Which biaxial strain in the (0001) plane gives GaInP2 (P3m1) the wanted maximum zone-centre phonon frequency without LO shift

We search for the biaxial strain in the (0001) plane that brings the maximum zone-centre phonon frequency without LO shift of GaInP2 (P3m1) to 344 cm⁻¹, allowing 1 cm⁻¹, using PBEsol in SIESTA. Runs are possible only at -2.4, -1.2, 0, +1.2 and +2.4 %, so the answer is limited to these settings.

At 0 %, the first result is 353 cm⁻¹.

The first value is too high, and one point gives no direction. The run at −1.2 % returns 358 cm⁻¹.

From the last two runs, a linear estimate gives +2.2 %. At +2.4 %, the closest available setting, the result is 344 cm⁻¹.

This is within the tolerance, so the search stops here.